For CsPt2Se3 (R-3m), the biaxial strain in the (0001) plane is varied until the minimum direct gap lies within 0.01 eV of 0.96 eV. The minimum direct gap at each setting is calculated with PBE in ABINIT. Runs are available only at -0.5, 0, +0.5 and +1 %.

A first calculation at +0.5 % yields 0.99 eV. The value exceeds the target. With a single point the direction is unknown, so the next run is at 0 %, giving 1.02 eV. The last two results, joined by a straight line, point to about +1.00 %. We run the nearest available setting, +1 %, and obtain 0.96 eV. This is within the tolerance, and the search ends.